We want to know at which share of Ge replaced by C the lattice parameter a of SiGe (zinc blende) comes to 5.0162 Å, allowing 0.1000 Å either way. r2SCAN calculations in GPAW will tell us. Keep in mind that runs exist for 0, 25, 75 and 100 % only.

Our first run is at 25 %. The result is 5.2562 Å.

The value lies above the target, and one run alone does not show the direction. So we also calculate at 0 % and get 5.5572 Å.

That moved away from the target. We therefore turn around and try 75 %, which gives 4.6739 Å.

The target of 5.0162 Å sits between the results for 25 % and 75 %, but no setting lies between these two, and neither result is within the tolerance. The closest is 25 %, with 5.2562 Å. A straight line through both results hits the target at about 46 %.